### A target effective electron mass sought across crystals that contain phosphorus

Calculations with PBEsol in Quantum ESPRESSO are used to find, among 12 crystals that contain phosphorus, one whose effective electron mass equals 0.355 mₑ within 0.020 mₑ. One candidate is calculated at a time.

The band gap of each candidate is known from earlier calculations and is listed below.

```
candidate    structure  band gap (eV)
NaPF6              R-3          7.346
Ga3AsP2          I-4m2          1.272
AlGeP             P3m1          0.623
B6P               R-3m          2.393
Ga5As3P2            Cm          0.922
Al2InAs2P        I-4m2          1.165
GaPO4              I-4          4.825
AlIn6As2P5         R3m          0.325
Al4P3N           P-43m          0.439
Ga3In2As3P2         Cm          0.384
BaMgAg2P2O8      P-3m1          2.093
Ga4P3F3             Cm          1.916
```

The choice of candidate is guided by earlier results for crystals that contain phosphorus: where the band gap is larger, the effective electron mass is mostly larger as well. For Al2InAs2P, the first crystal calculated, the effective electron mass is 0.106 mₑ. Since the result is below target, B6P is chosen for its larger band gap of 2.393 eV. It gives 0.375 mₑ. The search therefore ends with this crystal, having required two runs in total.